**Search over share of As replaced by P for a target volume per atom in Ga5InSb3As3 (Cm)**

Task for Ga5InSb3As3 (Cm): tune the share of As replaced by P until the volume per atom hits 26.5 Å³, within 0.1 Å³. All runs use WC in SIESTA 5.4.2. We can run the calculations only at 0, 33.3, 66.7 and 100 %.

The run at 66.7 % gives 25.9 Å³.

That is too low, and one run does not show which way to go. A second run at 0 % gives 27.0 Å³.

A straight line through the last two runs reaches the target at about 30 %. The nearest available setting is 33.3 %, and it gives 26.5 Å³.

Done after three runs: 33.3 % yields 26.5 Å³, close enough to 26.5 Å³.